At which strain along [11-20] under uniaxial stress does Sb (R-3m) attain a uniaxial stress of -0.601 GPa, to within 0.100 GPa? This was determined from PET-OMAD-S calculations performed with UPET. Calculations are available only at the following settings: -2, -1, +1 and +2 %.

An initial calculation at -2 % yields -1.067 GPa.

Because more stretching needs more tensile stress, a value that is too low indicates on which side the target lies. The next run was therefore made at +1 % and yielded 0.640 GPa.

Drawing a straight line through the two most recent runs gives an estimate of about -1.2 %. The nearest setting available is -1 %, which yields -0.588 GPa.

This agrees with the target of -0.601 GPa within the tolerance, and the search ends after three runs.